At what biaxial strain in the (0001) plane does AlN (wurtzite) reach a mean nearest-neighbour distance of 1.874 Å, within 0.001 Å? I worked it out with SevenNet-l3i5 calculations in SevenNet. My runs are limited to -2.4, -1.6, -0.8 and 0 %, with nothing in between.

At 0 % the first calculation gives 1.901 Å.

At this point the value is too high. Since stretching a crystal usually moves its atoms apart, I moved to -1.6 %, which gave 1.883 Å.

A linear estimate from the last two runs gives roughly -2.40 %, so the next run was at -2.4 %, the closest I can do, with 1.874 Å.

This is close enough to 1.874 Å, so no further runs were needed.